Finding the pressure at which FeC5O5 (C2/c) reaches a wanted volume per atom

For FeC5O5 (C2/c), we ask which pressure gives a volume per atom of 13.4 Å³, with a tolerance of 0.2 Å³, and answer it with r2SCAN+D3(BJ) runs in the unnamed plane-wave code. Runs can be performed at 0, 2, 4 and 6 GPa, but not at any intermediate setting.

Our first run is at 0 GPa and gives 15.0 Å³. The result so far is too high. Since pressure lowers the volume per atom, we move to 4 GPa, which gives 12.5 Å³. The last two runs suggest, on a straight line, a setting of about 2.6 GPa. We use 2 GPa and get 13.3 Å³. This lies within the tolerance, which completes the search.